The question here is the pressure at which Ga2In3As2P3 (R3m) attains a band gap of 0.66 eV, within 0.01 eV, and it is answered by calculations with r2SCAN+D4 in the unnamed code. Runs could be performed at 0, 1, 2, 3 and 4 GPa and at no other settings.

The first run, at 0 GPa, gives 0.55 eV. With the first run placed at the extreme end of the range and its result too low, the search could only move in one direction. 2 GPa was therefore tried next, giving 0.66 eV. Since this is within the tolerance of the target value, the search was complete after two runs.